**Finding the biaxial strain in the (010) plane that gives In2Ge2O7 (C2/m) a chosen band gap**

The band gap of In2Ge2O7 (C2/m) is to be brought to 1.528 eV, within 0.010 eV, by choosing the biaxial strain in the (010) plane. PBE calculations in VASP 6.6.1 are used. Calculations are available only at 0, +1.2, +2.4 and +3.6 %.

At 0 %, the first result is 1.764 eV. A result that is too high at an extreme setting leaves settings on one side only. The search therefore continued with +2.4 %. This run gave 1.612 eV. By a linear estimate, the target lies at about +3.7 %. The run is made at +3.6 %, the nearest possible setting. It yields 1.522 eV. This is within the tolerance, and the search ended.

The table below lists all runs described above, in the order in which they were made.

\begin{tabular}{lr}
\hline
strain (\%) & band gap (eV) \\
\hline
0 & 1.764 \\
2.4 & 1.612 \\
3.6 & 1.522 \\
\hline
\end{tabular}